### A crystal with the wanted interlayer binding energy among sheets that contain antimony

I looked for an interlayer binding energy of 0.263 J/m², within 0.008 J/m², among 8 sheets that contain antimony. Each candidate was calculated in turn, using MACE-MPA-0+D3(BJ) in MACE. These are the layer spacings from earlier calculations, one per candidate.

```
candidate,form,layer spacing (Å)
BiSbTe3,"parallel, Te over Te",11.2767
Sb2Te3,"turned 180°, Te over Te",11.1470
BiSbTe2Se,"parallel, Te over Te",10.9412
BiSbTeSe2,"turned 180°, Se over Se",10.6343
ScSbTeSe2,"parallel, Te over Sb",9.7467
BiSbTe2S,"turned 180°, Te over Sb",9.9734
InSbTe2Se,"turned 180°, Te over Se",9.9190
Sb2Te2Se,"parallel, Te over Te",9.6426
```

The choice follows a trend seen for sheets that contain antimony: where the layer spacing is larger, the interlayer binding energy is mostly lower. The first run was for Sb2Te3. It gave an interlayer binding energy of 0.277 J/m². That is too high, so I picked a crystal with a larger layer spacing: BiSbTe3, at 11.2767 Å. It gave 0.268 J/m². This one fits, so I stopped here.